### The minimum optical phonon frequency of HfBiCl (single layer) as a function of biaxial strain in its plane

The aim here is to find the biaxial strain in its plane at which the minimum optical phonon frequency of HfBiCl (single layer) reaches 28.74 cm⁻¹, within 0.40 cm⁻¹. The calculations use PBE in CP2K. Calculations were possible only at 0, +1, +2 and +3 %.

Our first run is at +2 %, and it comes out at 26.83 cm⁻¹.

Since the value is too low and one run leaves the direction open, we add a run at 0 %, giving 30.66 cm⁻¹.

A straight line through the last two runs reaches the target at about +1.0 %. The nearest available setting is +1 %, which gives 28.91 cm⁻¹.

The result is within the tolerance, so the search is complete after three runs in total.